For TiCr3Mo4N8 (P3m1), the pressure was sought at which the density equals 8.190 g/cm³, within 0.009 g/cm³. The answer was obtained from PBEsol calculations in Quantum ESPRESSO. The answer has to be looked for among 0, 2, 4, 6 and 8 GPa, since runs are possible at these settings only.

At 2 GPa, the first run gave 8.067 g/cm³. The run so far gave a value that is too low, and pressure raises the density. This points towards 6 GPa, which was run next and gave 8.152 g/cm³. By a linear estimate through the last two runs, about 7.8 GPa would be needed. At 8 GPa, the nearest setting available, 8.194 g/cm³ was obtained. This agrees with the target of 8.190 g/cm³ within the tolerance. In total, three runs were made.

A complete list of the runs is given below, in chronological order.

```
pressure (GPa)  density (g/cm³)
2                         8.067
6                         8.152
8                         8.194
```